Finding a chosen ionisation energy among films that contain arsenic

Goal: among 12 films that contain arsenic, find one with an ionisation energy of 5.601 eV (tolerance 0.050 eV). Each candidate is calculated separately in GPAW 26.7.0 at the r2SCAN+D3(BJ) level. Before these calculations, all structures had been relaxed using PBEsol. Listed here: band gap for every candidate, taken from earlier calculations.

| candidate | crystal structure | film | band gap (eV) |
|---|---|---|---|
| GaIn2AsP2(100) | Imm2 | 8.2 Å | 1.4 |
| Al2GaAs2P(11-20) | P3m1 | 4.0 Å | 2.2 |
| Ga3As2P(100) | I-4m2 | 7.9 Å | 1.3 |
| AlGa2As3(11-20) | P3m1 | 4.0 Å | 2.0 |
| Al3AsP2(11-20) | P3m1 | 9.8 Å | 1.2 |
| BaZn2As2(101) | I4/mmm | 11.7 Å | 0.7 |
| In2AsP(11-20) | P3m1 | 8.4 Å | 1.7 |
| AlGa4As5(100) | Imm2 | 4.0 Å | 2.0 |
| Al2GaAs3(100) | I-4m2 | 6.0 Å | 0.5 |
| Al2Ga2In2Sb3As3(100) | – | 8 Å, Sb at the surface | 0.6 |
| LiAsSe2(010) | Cc | 5.4 Å | 1.2 |
| Ga2InAs2P(100) | I-4m2 | 8.1 Å | 1.1 |

Choice of candidate uses a trend from earlier results: among films that contain arsenic, those with a larger band gap mostly have a higher ionisation energy.

First candidate: GaIn2AsP2(100), with an ionisation energy of 5.335 eV. To bring the value up, In2AsP(11-20) is chosen (band gap 1.7 eV, larger). Result: 5.472 eV. The result lies below the target. The next candidate therefore has a larger band gap: AlGa2As3(11-20), at 2.0 eV, which gives 5.623 eV. This is the crystal that was looked for, so the search stops here.